Target: a band gap of 0.286 eV ± 0.010 eV for Zn3Cd5Se7S (R3m). Parameter varied: biaxial strain in the (0001) plane. Method: PBEsol, VASP. Calculations can be carried out at the following settings only: -3.6, -2.4, -1.2 and 0 %.

Starting at −2.4 %, the calculation yields 0.389 eV.
Too high. To learn which direction lowers it, the next run is at −1.2 %, which gives 0.472 eV.
The last two runs, joined by a straight line, place the target at about −3.9 %. At −3.6 %, the nearest setting available, the result is 0.285 eV.
With this result inside the tolerance, the search is concluded.